# Searching crystals that contain indium for a target shear modulus

The target is a shear modulus of 30 GPa, with a tolerance of 4 GPa. There are 13 crystals that contain indium to choose from. Each shear modulus comes from a PBE calculation in SIESTA 5.4.2.

Earlier calculations give the formation energy for every candidate. They are listed here.

```
candidate     structure  formation energy (eV/atom)
NaInSe2            R-3m                      -0.870
InSb        zinc blende                      -0.135
AlIn2AsP2          P3m1                      -0.332
Sc2InN3          I4/mmm                      -1.375
InCuW2O8             P2                      -1.888
Sc2Al2InN5         R-3m                      -1.265
Li2InCu         Heusler                      -0.130
BaInAs             P3m1                      -0.800
Li2LaIn         Heusler                      -0.331
AlIn2Bi3           P3m1                       0.029
ScZnInO4            R3m                      -2.157
La3In        Cu3Au type                      -0.287
AlIn               R-3m                       0.191
```

Among crystals that contain indium, a higher formation energy usually goes with a lower shear modulus. The search uses this to pick the next candidate.

The search starts with Sc2InN3. The result is 123 GPa. The value exceeds the target. The search moves to a higher formation energy. AlIn2Bi3 has 0.029 eV/atom and gives 16 GPa. The last two results, joined by a straight line, suggest a formation energy of about -0.155 eV/atom. InSb is nearest among those left, at -0.135 eV/atom. It gives 20 GPa. A linear estimate from the last two results points to a formation energy near -0.545 eV/atom. The closest remaining candidate is AlIn2AsP2 (-0.332 eV/atom). Its result is 33 GPa. This crystal meets the target. No further candidates were checked.